# Finding a target density among crystals of space group P2/m

We look for a density of 8.7 g/cm³, within 0.2 g/cm³, among 10 crystals of space group P2/m. Each candidate is calculated in turn with PBEsol in VASP. The mean atomic mass of each candidate is already known and is listed below.

\begin{tabular}{lr}
\hline
candidate & mean atomic mass (u) \\
\hline
HfNb2VN4 & 59 \\
Nb5W & 108 \\
ZrHfNb2N4 & 64 \\
Co5Si3Ge2 & 52 \\
MnFeCo2 & 57 \\
TaNbSb4 & 127 \\
Cd3Ni4Ge3 & 79 \\
Co3AuSn4 & 106 \\
Al6CoNiCu4 & 44 \\
NaLi2F3 & 16 \\
\hline
\end{tabular}

Among crystals of space group P2/m, a higher mean atomic mass has mostly gone with a higher density in earlier results. The search uses this to pick candidates.

First calculated: ZrHfNb2N4, giving 9.6 g/cm³.

That is above the target, so the next candidate has a lower mean atomic mass: Co5Si3Ge2, at 52 u. It gives 7.9 g/cm³.

The result is too low. We move to a crystal with a higher mean atomic mass, HfNb2VN4 (59 u), which gives 9.5 g/cm³.

The linear estimate from the last two results is a mean atomic mass of about 55 u. The closest remaining candidate is MnFeCo2 (57 u). It gives 8.7 g/cm³.

This crystal is the one that was looked for, so the search stops here.